Among 10 crystals that contain cobalt, which one reaches a formation energy of -0.83 eV/atom, to within 0.04 eV/atom? Candidates are calculated one by one with BLYP in SIESTA. The following table shows the mean nearest-neighbour distance of the candidates, as obtained in earlier calculations.

```
candidate  structure  mean nearest-neighbour distance (Å)
CoAgO2        P4/mmm                               2.2345
AlCo3           Immm                               2.4897
CoAgO2        P6_3mc                               2.1427
SrCoO2        P4/mmm                               2.1374
Co3Pd           C2/m                               2.5196
CoRu       CsCl type                               2.5767
FeCoNiPt        Pmmm                               2.6142
MnCoNiPt        Pmmm                               2.6616
CoRu3           Pmm2                               2.6345
CoNi       NiAs type                               2.5085
```

Earlier results for crystals that contain cobalt show that those with a larger mean nearest-neighbour distance mostly have a higher formation energy. This guides the choice of the next candidate. The first candidate is Co3Pd, and its formation energy comes out as 0.08 eV/atom. Too high, so I pick CoAgO2 (P4/mmm), whose mean nearest-neighbour distance is smaller at 2.2345 Å. Its result is -0.35 eV/atom. That is too high, so the next candidate should have a smaller mean nearest-neighbour distance: SrCoO2, with 2.1374 Å. It gives -2.04 eV/atom. That is too low, so the next candidate should have a larger mean nearest-neighbour distance: CoAgO2 (P6_3mc), with 2.1427 Å. It gives -0.84 eV/atom. So this is the crystal that fits the target of -0.83 eV/atom. The search ends after four runs.